Among 14 crystals of space group Pmn2_1, a crystal is sought whose Young's modulus is 56.88 GPa, within 6.00 GPa. Each candidate is calculated in turn with PET-OMat-S, using UPET.

The volume per atom of every candidate is known from previous calculations and is tabulated as follows.

<table>
<tr><th>candidate</th><th>volume per atom (Å³)</th></tr>
<tr><td>VNiSiGe</td><td>13.015</td></tr>
<tr><td>GaIn2Sb2As</td><td>31.893</td></tr>
<tr><td>ZrNiGe2</td><td>16.566</td></tr>
<tr><td>AuPdGe2</td><td>18.028</td></tr>
<tr><td>NbTeO</td><td>18.540</td></tr>
<tr><td>ZrPtGe2</td><td>18.093</td></tr>
<tr><td>ZrTiSi2</td><td>16.376</td></tr>
<tr><td>Sr2Ca2GeSn</td><td>33.200</td></tr>
<tr><td>ZnGeB2C</td><td>12.649</td></tr>
<tr><td>SrHfRu2Ge2</td><td>19.488</td></tr>
<tr><td>HgGeB2C</td><td>14.927</td></tr>
<tr><td>ZrMnSi2</td><td>14.719</td></tr>
<tr><td>CuAg2Sn</td><td>17.828</td></tr>
<tr><td>CdGeB2C</td><td>14.184</td></tr>
</table>

Within crystals of space group Pmn2_1, earlier data show that crystals with a larger volume per atom mostly have a lower Young's modulus. This is used to direct the search.

For the first candidate, ZrNiGe2, the Young's modulus is found to be 100.45 GPa.

The value lies above the target. The next candidate has a larger volume per atom: SrHfRu2Ge2, at 19.488 Å³, which gives 103.40 GPa.

With SrHfRu2Ge2, the value moved the wrong way, despite the guide. The volume per atom does not account for everything, and further candidates are calculated. As the value is above the target, GaIn2Sb2As is tried next, having a larger volume per atom (31.893 Å³). It yields 58.58 GPa.

This lies within the tolerance of the target, and the crystal is the one looked for. The search ends after three runs.